The target is a bulk modulus of 199.6 GPa, within 9.0 GPa, and the candidates are 11 crystals that contain hafnium. Calculations with MACE-MPA-0 in MACE are run for one candidate after another. The table below lists the volume per atom of each candidate, taken from earlier calculations.

| candidate | volume per atom (Å³) |
|---|---|
| Hf3Sb2S3 (P-62m) | 22.460 |
| ZrHfSn2O8 (P-4m2) | 14.439 |
| HfTi2MoO8 (C2/m) | 11.620 |
| Zr3Hf2Se10 (R-3m) | 22.036 |
| Hf2SiSnO8 (P-1) | 10.456 |
| Ca4ZrHf3S12 (Pm) | 21.776 |
| Hf2NbCN2 (I4mm) | 11.667 |
| Hf2AlNi2 (P4/mbm) | 16.157 |
| Hf4SeS7 (R3m) | 23.713 |
| ZrHfSiSnO8 (Pmm2) | 12.455 |
| ZrHf3C3N (Pmmm) | 12.417 |

Previous results for crystals that contain hafnium point to a common trend, in which candidates with a larger volume per atom mostly have a lower bulk modulus. This trend is used to pick the next candidate. The first calculation is for Hf2SiSnO8. Its bulk modulus comes out as 230.2 GPa. To bring the value down, the next candidate should have a larger volume per atom. The choice is ZrHf3C3N, at 12.417 Å³, which gives 289.8 GPa. The result for ZrHf3C3N moved away from the target, against the rule of thumb, so the volume per atom is not all that decides the outcome. The search continues. Because the value is too high, the search turns to Hf2AlNi2, which has a larger volume per atom (16.157 Å³). The calculation gives 139.4 GPa. By a straight line through the two latest results, the target lies near a volume per atom of 14.660 Å³. So next is ZrHfSn2O8, at 14.439 Å³: 153.1 GPa. The last result falls short of the target, so ZrHfSiSnO8 is calculated next, with a smaller volume per atom of 12.455 Å³. It gives 195.1 GPa. With this result inside the tolerance, the crystal is identified, and the workflow stops after five runs.